### Searching crystals that contain strontium for a target Young's modulus

The target is a Young's modulus of 115.1 GPa, with a tolerance of 8.0 GPa, among 13 crystals that contain strontium. Each candidate is calculated in turn with SevenNet-l3i5 in SevenNet. Earlier calculations give the formation energy for every candidate, as listed here.

```
candidate,formation energy (eV/atom)
Sr2Ca2Al6O13 (Fmm2),-3.034
Sr2HfPbO6 (Fm-3m),-2.497
Sr2SbCl (P4/mmm),-1.599
Sr2ZrSnO6 (P4/mmm),-2.692
Sr2RuBiO6 (C2/m),-1.814
BaSrHgP2 (Cmc2_1),-0.865
SrMgC2O6 (Pmc2_1),-2.099
Sr4Li4Al3Sn (P3m1),-0.183
BaSrCuO3 (Imm2),-2.000
Sr2SiGeO6 (P4/mmm),-2.440
BaSrHf2O6 (Cmmm),-3.374
SrIr2PbO6 (Pmn2_1),-1.164
Sr2ZrTiO6 (P4/mmm),-3.146
```

Guided by earlier results for crystals that contain strontium, the search assumes that a higher formation energy mostly means a lower Young's modulus.

1. For BaSrHgP2, the first candidate, the result is 49.7 GPa.
2. That is too low, so a crystal with a lower formation energy comes next: Sr2SbCl, with -1.599 eV/atom. It gives 28.5 GPa.
3. This does not fit the rule of thumb: the result for Sr2SbCl is further from the target, showing that formation energy alone does not settle it. The search continues. With the result too low, Sr2SiGeO6 follows, having a lower formation energy of -2.440 eV/atom. It gives 285.9 GPa.
4. A linear estimate from the last two results gives a formation energy of about -1.882 eV/atom. With -1.814 eV/atom, Sr2RuBiO6 is the closest of the remaining crystals, and it yields 82.9 GPa.
5. By a linear estimate from the last two results, the target corresponds to a formation energy of about -1.913 eV/atom. Among those left, BaSrCuO3 is nearest with -2.000 eV/atom. It gives 116.3 GPa.

Here the search is complete. This is the crystal that matches 115.1 GPa.